Here the candidates are 8 selenium interstitials, and the target is a defect formation energy of 1.404 eV within 0.060 eV. We compute it with SevenNet-l3i5 in SevenNet for one crystal at a time.

Earlier calculations give the maximum shift of a host atom of each candidate, as listed in the table below.

| candidate | crystal structure | defect | max. shift of a host atom (Å) |
|---|---|---|---|
| Zn3Hg2Se5 | Imm2 | Se interstitial, cell of 31 atoms | 1.281 |
| Bi2SeO2 | I4/mmm | Se interstitial, cell of 26 atoms | 1.103 |
| Ba3Se2S | P-6m2 | Se interstitial, cell of 37 atoms | 1.319 |
| Zr2Sn2SeS7 | Cm | Se interstitial, cell of 25 atoms | 1.730 |
| RuTeSe | Pmn2_1 | Se interstitial, cell of 25 atoms | 1.188 |
| Zn5Se2S3 | R3m | Se interstitial, cell of 31 atoms | 1.296 |
| InAgSe2O8 | C2/m | Se interstitial, cell of 37 atoms | 1.316 |
| Zn3Cd2SeS4 | R3m | Se interstitial, cell of 41 atoms | 1.244 |

What we know from selenium interstitials is that a larger maximum shift of a host atom tends to come with a lower defect formation energy. The choice of candidates follows from this. For the Se interstitial in Ba3Se2S, the first crystal we calculate, the defect formation energy is 0.160 eV. As the value falls short of the target, the next candidate is chosen with a smaller maximum shift of a host atom. This is the Se interstitial in Bi2SeO2 (1.103 Å), which yields 1.807 eV. Fitting a straight line to the last two results points to a maximum shift of a host atom of about 1.156 Å. The nearest candidate left is the Se interstitial in RuTeSe with 1.188 Å, and we find 1.716 eV. That is too high, so the next candidate has a larger maximum shift of a host atom: the Se interstitial in Zn3Hg2Se5, with 1.281 Å. It gives 1.381 eV. This crystal matches the target of 1.404 eV, and the search ends after four runs.